### Selection among crystals that contain tin by transverse speed of sound

Among 13 crystals that contain tin, one with a transverse speed of sound of 2.79 km/s to within 0.08 km/s is sought. Candidates are calculated one after another, using PET-OMat-S in UPET 0.3.1. The table below lists the mean nearest-neighbour distance of each candidate, taken from earlier calculations.

| candidate | structure | mean nearest-neighbour distance (Å) |
|---|---|---|
| MgSnBiP | I2_12_12_1 | 2.6618 |
| Si2SnC3 | P3m1 | 1.9273 |
| ZnRu2Sn | P4/mmm | 2.6944 |
| Fe5SnB2 | I4/mcm | 2.1252 |
| Si5Sn2C3 | Cm | 2.0318 |
| Si7Sn5 | Cm | 2.4858 |
| ZnSnAs2 | I-42d | 2.5396 |
| GeSnS2 | P4/mmm | 2.8263 |
| MgZnGeSnN4 | P1 | 1.9769 |
| Sc3SnN | Pm-3m | 2.4170 |
| Li2La2Si2Sn | Cmc2_1 | 2.7871 |
| Co3Cu2AgSn2 | Pmm2 | 2.6077 |
| NiCu2AuSn2 | I4mm | 2.5891 |

Among crystals that contain tin, a larger mean nearest-neighbour distance has in earlier results mostly gone with a lower transverse speed of sound, and the choice is made accordingly.

1. Starting with MgSnBiP, the calculated transverse speed of sound is 1.82 km/s.
2. Since the value falls short of the target, the search moves to a smaller mean nearest-neighbour distance and takes Sc3SnN (2.4170 Å). Its result is 3.66 km/s.
3. A linear estimate from the last two results puts the target near a mean nearest-neighbour distance of 2.5327 Å. The nearest remaining candidate is ZnSnAs2 (2.5396 Å), which yields 2.29 km/s.
4. The last two results, taken on a straight line, reach the target at a mean nearest-neighbour distance of approximately 2.4949 Å. The candidate closest to this value is Si7Sn5 (2.4858 Å), for which the result is 2.83 km/s.

With this result the target of 2.79 km/s is met within the tolerance, and the search among the crystals ends here.